## Search among crystals of four elements for a target band gap

Target: a band gap of 3.0 eV, within 0.1 eV. Candidates: 12 crystals of four elements. Each is calculated in turn with LDA in GPAW 26.7.0.

Known values of the mean nearest-neighbour distance from earlier calculations are listed for all candidates.

<table>
<tr><th>candidate</th><th>structure</th><th>mean nearest-neighbour distance (Å)</th></tr>
<tr><td>Zn2InAgSe4</td><td>Pm</td><td>2.436</td></tr>
<tr><td>ZnCdHgTe3</td><td>Imm2</td><td>2.687</td></tr>
<tr><td>LuY2ScO6</td><td>P-6m2</td><td>2.105</td></tr>
<tr><td>LuYV2O8</td><td>I-4m2</td><td>1.777</td></tr>
<tr><td>Al3Ga3Sb4As2</td><td>C222</td><td>2.545</td></tr>
<tr><td>ZrHf2TiS8</td><td>P-42m</td><td>2.430</td></tr>
<tr><td>BaCaSn2O6</td><td>P4/mmm</td><td>2.164</td></tr>
<tr><td>Ba2ZrTiO6</td><td>P4mm</td><td>2.119</td></tr>
<tr><td>K2TaNbO6</td><td>P4/mmm</td><td>2.131</td></tr>
<tr><td>Sc2GeTeS3</td><td>Imm2</td><td>2.459</td></tr>
<tr><td>Hf2TiWO8</td><td>Cmmm</td><td>1.973</td></tr>
<tr><td>HfCo6Si2Ge4</td><td>P-6m2</td><td>2.379</td></tr>
</table>

For crystals of four elements, earlier results link the mean nearest-neighbour distance to the band gap. A larger mean nearest-neighbour distance mostly means a smaller band gap. Candidates are chosen accordingly.

The first candidate is Al3Ga3Sb4As2. Its band gap comes out as 0.6 eV.

Since the value is too low, Hf2TiWO8 follows. Its mean nearest-neighbour distance of 1.973 Å is smaller. The calculation gives 0.0 eV.

The step to Hf2TiWO8 went the wrong way. The mean nearest-neighbour distance is therefore not the only factor. Since the value is too low, LuYV2O8 follows. Its mean nearest-neighbour distance of 1.777 Å is smaller. The calculation gives 3.0 eV.

This crystal is the one sought. The search ends after three runs.